### Effective hole mass of Ta2MoO8 (Cmm2) as a function of pressure

We search for the pressure that brings the effective hole mass of Ta2MoO8 (Cmm2) to 2.33 mₑ ± 0.01 mₑ, using r2SCAN in GPAW. Only 0, 5, 10 and 15 GPa can be used as settings for the runs.

A first calculation at 0 GPa returns 2.37 mₑ.

Since the first run, at the extreme setting, came out too high, the search can only move in one direction. 10 GPa comes next and gives 2.29 mₑ.

A linear estimate from the last two points gives about 5.0 GPa. The closest setting available, 5 GPa, gives 2.34 mₑ.

This meets the target within the tolerance, which ends the search.